# Searching crystals of space group R32 for a given transverse speed of sound

Which of these 12 crystals of space group R32 has a transverse speed of sound of 2.9 km/s, within 0.1 km/s? We find out by calculating one candidate after another with PET-OMat-S in UPET. Known beforehand, the mean atomic mass of the candidates:

```
candidate  mean atomic mass (u)
Ba3SrSi8                  60.36
Mn3Fe8Co                  55.88
CrFeO3                    31.17
Cr3Mo3Ge2                 73.64
W5Mo3                    150.88
Cr3Mo3Pb2                107.28
Cr3Mo3Sn2                 85.16
Ta5Mo3                   149.07
SiO2                      20.03
Ti2TaN3                   53.12
TaW2N3                    98.44
TiCo5                     57.09
```

Among crystals of space group R32, a higher mean atomic mass has mostly gone with a lower transverse speed of sound in earlier results, so the search uses that. Starting with Ba3SrSi8, we get a transverse speed of sound of 2.5 km/s. Below target. Next is CrFeO3, with a lower mean atomic mass of 31.17 u. Result: 4.4 km/s. Join the last two results with a straight line and the target falls at a mean atomic mass near 54.21 u. We take Ti2TaN3, with 53.12 u, and get 4.7 km/s. Ti2TaN3 went the wrong way, against the rule of thumb. The mean atomic mass does not decide everything. We continue. Since that is too high, we pick a crystal with a higher mean atomic mass, namely TiCo5 at 57.09 u. It gives 2.9 km/s. That matches the target of 2.9 km/s, so this crystal is the one, found after four runs.